# Worked exercise: searching films that contain arsenic for a given band gap

Problem: which of 8 films that contain arsenic has a band gap of 2.80 eV, within 0.05 eV? We calculate the band gap one candidate at a time, with PBE in GPAW 26.7.0.

We already know the mean nearest-neighbour distance for every candidate from earlier calculations. They are collected in the following table.

| candidate | crystal structure | film | mean nearest-neighbour distance (Å) |
|---|---|---|---|
| GaIn2Sb2As(010) | Imm2 | 6.7 Å | 2.7022 |
| AgAs2(001) | Pnnm | 11.3 Å | 2.5351 |
| Al2Ga2InAs5(010) | Cm | 8.2 Å | 2.4879 |
| Cu2As(001) | P4/nmm | 17.8 Å | 2.5300 |
| NbAs2(100) | C2/m | 8.2 Å | 2.6386 |
| PbAs2O6(11-20) | P-31m | 10.0 Å | 1.8875 |
| Al3Ga3Bi2SbAs3(010) | Cm | 19.2 Å | 2.5544 |
| Ge6As2N4O3(110) | – | 9 Å, As at the surface | 1.8874 |

We can use a trend found in earlier results for films that contain arsenic. In these crystals, the band gap is mostly smaller where the mean nearest-neighbour distance is larger. That guides our choice. We start with Al2Ga2InAs5(010). The calculation gives 1.17 eV. The last result lies below the target. We pick PbAs2O6(11-20), since its mean nearest-neighbour distance of 1.8875 Å is smaller. Its result is 2.80 eV. The tolerance is met. We have found the crystal after two runs.